Sought: the biaxial strain in the (001) plane that gives MgZnCd6Hg2Te10 (Pm) a density of 6.037 g/cm³ ± 0.010 g/cm³. Method: PET-MAD-S 1.6. Program: UPET. Calculations are available only at -2, -1, 0, +1 and +2 %.

The search begins at +2 % with a result of 5.755 g/cm³. It is known that stretching a crystal usually lowers its density. As the value so far is too low, the search continued with 0 %. The result was 5.893 g/cm³. A straight line through the last two runs reaches the target at about -2.1 %. The nearest available setting is -2 %, which gives 6.038 g/cm³. This is within the tolerance of the target, and the search ends.